**Tuning the volume per atom of Bi2Te2S (R-3m) by biaxial strain in the (0001) plane**

Goal: the biaxial strain in the (0001) plane at which the volume per atom of Bi2Te2S (R-3m) reaches 30.56 Å³, within 0.02 Å³. Calculations use CHGNet 0.3.0+D3(BJ) in the chgnet package. Calculations can be done for -0.8, 0, +0.8 and +1.6 % and for no other settings.

Starting point: 0 %. Result: 30.44 Å³. The value so far is too low. It is known that stretching a crystal usually gives it more volume. So the next setting is +1.6 %. It gives 30.71 Å³. Drawing a straight line through the two latest runs points to about +0.71 %. So the next run is at +0.8 %, which gives 30.57 Å³. The target was 30.56 Å³. This result is within the tolerance. No further runs are needed.